The goal is the biaxial strain in the (0001) plane at which InSe (P6_3/mmc) has a maximum zone-centre phonon frequency without LO shift of 241 cm⁻¹, to within 1 cm⁻¹. Each run uses PBE+D3(BJ) in VASP. Runs are possible only at -4.5, -3, -1.5 and 0 %.

The first setting tried is 0 %. It yields 223 cm⁻¹.

The result is too low, and the first run sat at the edge of the range. So only one direction is left. Running -3 % gives 235 cm⁻¹.

A straight line through the last two results points to -4.5 %. The nearest setting we can use is -4.5 %. It gives 240 cm⁻¹.

This meets the target, 241 cm⁻¹, within the tolerance. The search took three runs.

All runs described above appear below, in order.

| strain (%) | max. phonon at Γ, no LO shift (cm⁻¹) |
|---|---|
| 0 | 223 |
| -3 | 235 |
| -4.5 | 240 |